Which of the films with (010) faces has the wanted ionisation energy

Here is a search problem. Which of these 13 films with (010) faces has an ionisation energy of 8.7 eV to within 0.2 eV? We answer it with GPAW at the PBE0@PBE level, one candidate after another. Before these calculations, the crystal structures had been relaxed with PBEsol. For each candidate, the band gap is known from earlier calculations and is shown in the table.

\begin{tabular}{lrrr}
\hline
candidate & crystal structure & film & band gap (eV) \\
\hline
SiGeO4(010) & Pc & 5.1 Å & 6.9 \\
SnSiO4(010) & Cmmm & 6.4 Å & 4.1 \\
ZnCdSe2(010) & Cm & 8.3 Å & 3.3 \\
Sr2ZnWO6(010) & P2\_1/c & 5.6 Å & 5.4 \\
LaSbO4(010) & Pbcn & 12.9 Å & 5.2 \\
Zn4SeS3(010) & Cm & 5.8 Å & 4.5 \\
GaAlN2(010) & Pmc2\_1 & 16.3 Å & 4.4 \\
YIn2N3(010) & Immm & 7.2 Å & 1.9 \\
OsSbSe(010) & P2\_1/c & 12.6 Å & 1.0 \\
LiAsSe2(010) & Cc & 13.5 Å & 1.7 \\
Nb2O5(010) & Pmmn & 12.9 Å & 3.8 \\
Ge2TeS(010) & Cm & 4.0 Å & 2.1 \\
AlInAsP(010) & Pm & 10.2 Å & 2.1 \\
\hline
\end{tabular}

This trend holds for films with (010) faces in earlier results: a larger band gap mostly comes with a higher ionisation energy. It helps us decide which candidate to try.

As a first try we take SnSiO4(010). The calculated ionisation energy is 9.3 eV. That's above the target. Next is ZnCdSe2(010), whose band gap is smaller at 3.3 eV, and it gives 6.8 eV. A linear estimate from the last two results suggests a band gap of roughly 3.9 eV. We take Nb2O5(010), whose band gap of 3.8 eV is nearest, and get 7.4 eV. The search ends without finding a suitable crystal. By our rule and the values computed so far, the band gap should lie between 3.8 eV and 4.1 eV, yet none of the remaining candidates falls there. The closest result was for SnSiO4(010), which gave 9.3 eV.